Sheets that contain selenium: identification of a crystal with a target electron affinity

This section searches 12 sheets that contain selenium for an electron affinity of 4.889 eV, within 0.050 eV. Calculations are done individually with the unnamed plane-wave code, using r2SCAN+D3(BJ)-ATM. Values of mean nearest-neighbour distance for each candidate, from earlier calculations, are listed below.

```
candidate                  form  mean nearest-neighbour distance (Å)
WSeS                   2 layers                                2.447
InSe               single layer                                2.645
GaSe                   2 layers                                2.445
HfTeSe             single layer                                2.742
Y2Te2Se    parallel, Te over Te                                2.974
ZrHf2Se6               4 layers                                2.672
ZrTeSe             single layer                                2.762
MoSeS                  2 layers                                2.441
WMoSe4                 5 layers                                2.526
MoTeSe                 3 layers                                2.590
SnSe2              single layer                                2.711
W2SeS3                 2 layers                                2.424
```

Earlier results for sheets that contain selenium show that those with a larger mean nearest-neighbour distance mostly have a larger electron affinity. This guides the choice of candidates. Starting with WMoSe4, the result is 3.982 eV. Below target. Next is ZrTeSe, with a larger mean nearest-neighbour distance (2.762 Å). Result: 4.900 eV. This is the required crystal. The search is complete after two runs.